For Ga2SeS (single layer), which biaxial strain in its plane brings the maximum zone-centre phonon frequency without LO shift to 320.16 cm⁻¹, within 1.00 cm⁻¹? We calculate it with PBE, using GPAW. Any run has to use one of 0, +1, +2 and +4 %. Settings in between are not available.

The first run, at 0 %, gives 333.28 cm⁻¹. The first run used an end of the available range and gave a value above the target. Only settings on one side remain, so +1 % is run next. It gives 326.78 cm⁻¹. A linear estimate through the last two runs points to about +2.0 %. We run the nearest setting, +2 %, and obtain 319.68 cm⁻¹. That is within the tolerance, so the search stops here.